We want to find the biaxial strain in the (001) plane at which Si5GeSnC5 (Pm) has a strain normal to the plane of 0.92 %, allowing a tolerance of 0.09 %. The calculations use PET-MAD-S 1.6 in UPET. Only the settings -2, -1, +1 and +2 % were available for the runs.

A first calculation at +1 % gives a value of −0.40 %. Because a crystal that is stretched in a plane usually gets thinner across it, a result that is too low tells us which side of the range to try next. We therefore choose −1 % and obtain 0.45 %.

Based on a linear estimate through the last two runs, the target should lie at about −2.1 %. At −2 %, the nearest available setting, the result is 0.92 %. This is within the tolerance, and the search ends with three runs in total.